Goal: among 13 films with (100) faces, one with a density of states near the Fermi level of 0.502 states/eV per atom, within 0.040 states/eV per atom. Candidates run one by one with PBEsol in Quantum ESPRESSO. Earlier calculations give the mean nearest-neighbour distance of each candidate:

```
candidate,crystal structure,film,mean nearest-neighbour distance (Å)
La2InNi2(100),P4/mbm,3.8 Å,2.50
Ni5Pt(100),C2/m,18.4 Å,2.46
Ti2Mo3(100),C2/m,6.3 Å,2.56
FeCo(100),Cmmm,5.6 Å,2.34
La3Ni2B2N3(100),I4/mmm,5.6 Å,1.94
CaMnSi(100),P4/nmm,3.9 Å,2.53
Hf2TiNbSi4(100),–,"7 Å, Nb at the surface",2.48
W2MoSi6(100),Fmmm,9.1 Å,2.52
HfNbO4(100),P-42_1m,4.8 Å,1.91
MnCuAs(100),P4/nmm,5.3 Å,2.43
TlFeNiS2(100),I-4m2,3.7 Å,2.31
MgSc2V2Cd(100),Cmmm,7.6 Å,2.61
NiB(100),Cmcm,5.8 Å,1.87
```

For films with (100) faces, earlier results link a larger mean nearest-neighbour distance mostly to a higher density of states near the Fermi level, which guides the next choice.

Ti2Mo3(100) first: 1.278 states/eV per atom. The result is too high, so La3Ni2B2N3(100) follows, its mean nearest-neighbour distance smaller at 1.94 Å. Result 0.506 states/eV per atom. This crystal lies within tolerance of the target, and the search is complete.